## Finding the strain along [110] under uniaxial stress that gives AlCo (CsCl type) a desired volume per atom

For AlCo (CsCl type), we searched for the strain along [110] under uniaxial stress that brings the volume per atom to 11.575 Å³, allowing a deviation of 0.008 Å³, using PBE as implemented in CP2K. Runs are available at 0, +0.75, +1.5 and +2.25 % and at no other settings.

Beginning at 0 %, we find 11.476 Å³. The value so far is too low. Since stretching a crystal usually gives it more volume, the next run moved to +1.5 %, which gave 11.576 Å³. That result lies within the tolerance, and no further runs were needed. The search took two runs in total.